To find where the lattice parameter a of InCuH2O2 (P-4m2) equals 4.69 Å within 0.01 Å, we vary the pressure and calculate each setting with PBE+D3(BJ) in GPAW. We compute this quantity only at 0, 2, 4, 6 and 8 GPa.

The search begins at 0 GPa, which yields 4.80 Å.

The value so far is too high. Since pressure usually shortens the lattice parameters, the next run uses 4 GPa, which gives 4.73 Å.

A straight line through the last two runs reaches the target at about 6.3 GPa. The nearest available setting, 6 GPa, gives 4.70 Å.

This run satisfies the tolerance and completes the search.